Crystals of two elements: selection by volume per atom

The question addressed was which of 11 crystals of two elements would have a volume per atom of 9.55 Å³ with a tolerance of 0.60 Å³. Calculations with PET-OMat-S in UPET were performed on one candidate at a time.

The candidates are listed below together with their mean atomic mass, which was known in advance.

| candidate | structure | mean atomic mass (u) |
|---|---|---|
| HfV2 | cubic Laves | 93.5 |
| La2Sn | P6_3/mmc | 132.2 |
| GdRu3 | Cu3Au type | 115.1 |
| ZrIn8 | I4/mmm | 112.2 |
| GaCu7 | Fm-3m | 64.3 |
| TiCo | P4/nmm | 53.4 |
| Be12Ni | I4/mmm | 12.8 |
| IrSi | CsCl type | 110.2 |
| LiAg | P4/mmm | 57.4 |
| Co3O4 | Fd-3m | 34.4 |
| MnFe3 | C2/m | 55.6 |

For crystals of two elements, previous results indicated that the mean atomic mass and the volume per atom mostly rose together, those with a higher mean atomic mass having a larger volume per atom. This informed the selection.

1. The first calculation, for La2Sn, yielded 32.09 Å³.
2. As the value exceeded the target, the next candidate was Be12Ni, whose mean atomic mass was lower at 12.8 u. The result was 8.17 Å³.
3. As the value fell short of the target, the next candidate was TiCo, whose mean atomic mass was higher at 53.4 u. The result was 13.41 Å³.
4. A linear estimate based on the last two results gave a mean atomic mass of about 23.5 u. The candidate Co3O4, with 34.4 u, was closest and resulted in 9.63 Å³.

The value agreed with the target of 9.55 Å³, so this crystal was taken as the one sought.